The biaxial strain in the (001) plane at which YIn3 (Cu3Au type) reaches a chosen density

At which biaxial strain in the (001) plane does the density of YIn3 (Cu3Au type) reach 7.26 g/cm³, within 0.01 g/cm³? Calculations with PET-MAD-S 1.6 in UPET answer this. We are restricted to runs at 0, +0.5, +1 and +1.5 %.

A first run is made at 0 %, and it gives 7.33 g/cm³. The value so far is too high. Since stretching a crystal usually lowers its density, the next setting to try is +0.5 %, which gives 7.29 g/cm³. From a straight line through the two latest points, the target should be near +0.88 %. At +1 %, the nearest possible setting, we get 7.26 g/cm³. This meets the target of 7.26 g/cm³ within the tolerance, and the search ends.